Sought: the biaxial strain in the (010) plane at which LiNbBi2O6 (Pm) has an effective hole mass of 2.407 mₑ, within 0.020 mₑ. Calculations with PBE in SIESTA. Before these calculations, all structures were relaxed with PBEsol. Of all settings, only 0, +1, +2 and +3 % can be used for runs.

At +2 % the value is 2.581 mₑ. Too high. One run does not show which way to go, so a second run at 0 %: 2.393 mₑ. The search is complete after two runs, as this result lies within tolerance.